The aim is a crystal among 11 point defects in crystals that contain gold whose defect formation energy is 2.649 eV, within 0.090 eV. The defect formation energy is obtained with PBEsol in VASP 6.6.1 for one candidate after another.

For each candidate, the maximum shift of a host atom is known from earlier calculations:

```
candidate   crystal structure                                                                        defect  max. shift of a host atom (Å)
Ag2AuSn                P4/mmm                                           Sn-on-Au antisite, cell of 32 atoms                            0.1
Ba2AuPtAs2              P-6m2                                           Au-on-Pt antisite, cell of 24 atoms                            0.1
YAuSn                  P6_3mc                                            Y-on-Au antisite, cell of 36 atoms                            0.2
MgAuSn           half-Heusler                                                  Mg vacancy, cell of 23 atoms                            0.1
Cu2AuI3                  P3m1                                    Cu vacancy (site 4 of 4), cell of 35 atoms                            0.1
In3Au2Sn                  R3m                          Au vacancy (next to 7 In and 1 Sn), cell of 23 atoms                            0.2
Au2S3I                   R-3m                                                   I vacancy, cell of 23 atoms                            0.0
Ni4CuAuSn2               R-3m                                                  Au vacancy, cell of 31 atoms                            0.1
Au2Bi             cubic Laves                                                  Au vacancy, cell of 23 atoms                            0.1
KAuCl4                 P2_1/c                                    Au vacancy (site 2 of 2), cell of 23 atoms                            1.2
Au2Pb                I4_1/amd  Pb-on-Au antisite, −0.8% biaxial strain in the (001) plane, cell of 24 atoms                            0.2
```

Earlier data on point defects in crystals that contain gold show that the defect formation energy is mostly higher where the maximum shift of a host atom is larger. This holds for point defects in crystals that contain gold and directs the search.

The search starts with the Cu vacancy in Cu2AuI3, which gives −0.370 eV. Since the value is below the target, the Au vacancy in KAuCl4 is chosen for its larger maximum shift of a host atom of 1.2 Å. Its result is 2.642 eV. The search ends with the Au vacancy in KAuCl4: its value of 2.642 eV meets the target after two runs.